Using DD-r2SCANH in VASP, we calculate the band gap of 11 crystals that contain sulfur one after the other until one reaches 2.70 eV within 0.06 eV. We take the crystal structures from relaxations carried out beforehand with r2SCAN+D3(BJ). The table below gives the known mean atomic mass of each candidate.

| candidate | mean atomic mass (u) |
|---|---|
| HfS2 (CdI2 type) | 80.9 |
| H5C9SClO (P-1) | 11.6 |
| InS (R3m) | 73.4 |
| In2SeS (Cm) | 85.2 |
| Al2SeS (Cm) | 41.2 |
| H2C3S2 (P2_1/c) | 14.6 |
| MoS2 (P6_3/mmc) | 53.4 |
| BS (R-3m) | 21.4 |
| H2C7S6 (P-1) | 18.6 |
| SnS2 (P6_3mc) | 60.9 |
| WS2 (P6_3/mmc) | 82.7 |

The choice of the next candidate follows a trend seen in earlier results for crystals that contain sulfur: a higher mean atomic mass mostly comes with a smaller band gap. A first calculation, for H2C3S2, returns 3.10 eV. Too high a value calls for a higher mean atomic mass. With 41.2 u, Al2SeS fits, and its calculation yields 2.70 eV. The result meets the target of 2.70 eV, so this crystal is the one sought.